There are 10 films with (010) faces to choose from. The aim is an electron affinity of 3.0 eV, within 0.1 eV. Candidates are calculated one after the other with HSE06@PBE in GPAW. The geometries were not relaxed with the same method. They had been relaxed with PBE in advance. We begin with known results. Earlier calculations provide the band gap of each candidate, as listed below.

| candidate | crystal structure | film | band gap (eV) |
|---|---|---|---|
| HfO2(010) | Pca2_1 | 10.1 Å | 5.2 |
| AlB2N3(010) | Cm | 7.9 Å | 3.6 |
| Cd3TeSeS(010) | Imm2 | 6.6 Å | 1.9 |
| Zn4Te2SeS(010) | Cm | 10.4 Å | 2.6 |
| ZnSiN2(010) | Pna2_1 | 12.6 Å | 3.9 |
| ZnCd2SeS2(010) | Imm2 | 8.3 Å | 2.3 |
| InAlN2(010) | Pmc2_1 | 17.4 Å | 2.0 |
| SiO2(010) | Pna2_1 | 14.3 Å | 5.6 |
| CaMgF4(010) | Cmmm | 7.1 Å | 8.2 |
| SrLiSbS3(010) | P2_1/c | 12.4 Å | 2.0 |

The choice is guided by a trend. For films with (010) faces, those with a larger band gap mostly show a smaller electron affinity.

1. The starting candidate is Zn4Te2SeS(010). The value obtained is 3.5 eV.
2. This is too high. The next candidate should have a larger band gap. We take ZnSiN2(010), with a band gap of 3.9 eV. It gives 3.2 eV.
3. On a linear estimate, the target corresponds to a band gap of about 4.8 eV. The nearest remaining candidate is HfO2(010), with a band gap of 5.2 eV. It yields 3.0 eV.

This crystal meets the requirement, and the search ends.